Here is how I searched 8 crystals of four elements for a Debye temperature of 605.1 K, within 10.0 K. The runs used PBEsol in Quantum ESPRESSO, one candidate at a time. The table lists the volume per atom of every candidate. These values come from earlier calculations.

| candidate | volume per atom (Å³) |
|---|---|
| Ga3SbAsP (Imm2) | 23.608 |
| MgZn2CdO4 (I-42m) | 12.768 |
| ScAl2InN4 (P-42m) | 12.471 |
| GaInAg2O4 (P2/m) | 13.212 |
| CaMgC2O6 (R-3) | 10.626 |
| AlGaSbP (Pmm2) | 24.222 |
| LiGaPb2O6 (P-31m) | 11.784 |
| SrTi2PbO6 (Fm-3m) | 11.926 |

For crystals of four elements, earlier results show a clear trend. A larger volume per atom usually means a lower Debye temperature. So I picked candidates with that in mind.

First up was Ga3SbAsP. The result was 322.6 K.

The value was too low, so the next candidate needed a smaller volume per atom. CaMgC2O6 has 10.626 Å³. Its result was 599.7 K.

This one fits, so I stopped here.